At what pressure does the mean nearest-neighbour distance of Cs4ZnCl6 (Im-3m) come to 2.738 Å, give or take 0.004 Å? This search answers the question with PBEsol calculations run in Quantum ESPRESSO. Runs are available at 0, 1.5, 3 and 4.5 GPa and at no other settings.

At 0 GPa, the starting point, the calculation yields 2.827 Å.

The value obtained so far is too high. Since pressure usually brings the atoms closer together, the next run uses 1.5 GPa, which gives 2.784 Å.

From the last two results, a linear estimate places the target at roughly 3.1 GPa. The run at 3 GPa, the nearest available setting, yields 2.757 Å.

At 4.5 GPa, the available setting closest to the linear estimate of 4.1 GPa from the last two runs, the result is 2.737 Å.

This is within the tolerance, so the search is complete.